## Screening crystals of space group I4/mmm for a given elastic constant C33

The task is to find an elastic constant C33 of 229 GPa, within 20 GPa, among 14 crystals of space group I4/mmm. Candidates are calculated one at a time using MACE-MPA-0 in MACE 0.3.16. Known values of the volume per atom, from earlier calculations, are as follows:

```
candidate	volume per atom (Å³)
Al3Mo	14.6
HfTa2C3	11.6
Al2SeO2	12.5
Si2Bi2O	32.2
HfNb4N5	11.2
SnPb4Se5	29.7
NaYBi	28.9
ZrTiGe	18.5
TaW3Si8	13.7
Sr4Bi2O	32.0
Y2Sc3N5	13.0
Hf2Ti2VN5	10.5
Rb2PtH4	21.0
Sb2SeO2	17.5
```

Candidates are chosen using a trend seen in earlier results for crystals of space group I4/mmm. Those with a larger volume per atom mostly show a lower elastic constant C33.

The first candidate is Rb2PtH4, and its elastic constant C33 comes out as 35 GPa. The value is short of the target, so we pick TaW3Si8, whose volume per atom is smaller at 13.7 Å³. The calculation gives 650 GPa. Linear estimate from the last two results: a volume per atom of about 18.7 Å³. The nearest remaining candidate, ZrTiGe at 18.5 Å³, gives 269 GPa. Status: no match found. The rule guiding the search, together with the results so far, puts the required volume per atom between 18.5 Å³ and 21.0 Å³. None of the candidates not yet computed lies there. Closest result: ZrTiGe, with 269 GPa.